Among 11 crystals with the antifluorite structure, we look for one with a minimum direct gap of 1.14 eV, to within 0.20 eV. Each candidate is calculated in turn, with HSE06@PBE in GPAW. For the structures, we relied on a prior relaxation with r2SCAN.

We start from the known mean atomic mass of each candidate:

```json
[
  {"candidate": "Li2O", "mean atomic mass (u)": 10.0},
  {"candidate": "Li2Se", "mean atomic mass (u)": 31.0},
  {"candidate": "Be2C", "mean atomic mass (u)": 10.0},
  {"candidate": "K2S", "mean atomic mass (u)": 36.8},
  {"candidate": "K2Se", "mean atomic mass (u)": 52.4},
  {"candidate": "Ca2Pb", "mean atomic mass (u)": 95.8},
  {"candidate": "Rb2Se", "mean atomic mass (u)": 83.3},
  {"candidate": "Na2Se", "mean atomic mass (u)": 41.7},
  {"candidate": "Ca2Si", "mean atomic mass (u)": 36.1},
  {"candidate": "Li2Te", "mean atomic mass (u)": 47.2},
  {"candidate": "K2O", "mean atomic mass (u)": 31.4}
]
```

Among crystals with the antifluorite structure, a higher mean atomic mass mostly goes with a smaller minimum direct gap, according to earlier results. That helps us pick the next candidate.

First up is Rb2Se, with a minimum direct gap of 2.95 eV. Too high, so we move to a higher mean atomic mass and try Ca2Pb (95.8 u), which gives 1.31 eV. That is within the tolerance, so the search is over.